Lattice parameter a of SiSn (I-4m2) as a function of pressure

Which pressure gives SiSn (I-4m2) a lattice parameter a of 5.27 Å, within 0.01 Å? Runs with PBE in CP2K settle it. The search is limited to 0, 1.5, 3 and 6 GPa, as runs at other settings are not possible.

First run: 0 GPa, result 5.40 Å. The current value is too high. It is known that pressure usually shortens the lattice parameters. This points to 3 GPa, and the run there gives 5.33 Å. A linear estimate from the last two runs puts the target near 5.6 GPa. The closest setting, 6 GPa, gives 5.27 Å. At 6 GPa the result is 5.27 Å, which meets the target of 5.27 Å after three runs.